For La2AlAs3 (P-6m2), we look for the pressure that brings the change in volume per atom to −2.27 %, allowing a deviation of 0.10 %, and we do so by running PBE calculations in CP2K. We should keep in mind that runs are possible only at 0.5, 1, 1.5 and 2 GPa.

The first run, at 1 GPa, gives −1.57 %. This is too high, and a single run does not tell us which way to move, so we make a second run at 0.5 GPa. It gives −0.82 %.

A straight line through the last two runs reaches the target at about 1.47 GPa. The nearest available setting is 1.5 GPa, which gives −2.32 %. This meets the target of −2.27 % within the tolerance, which brings the search to an end.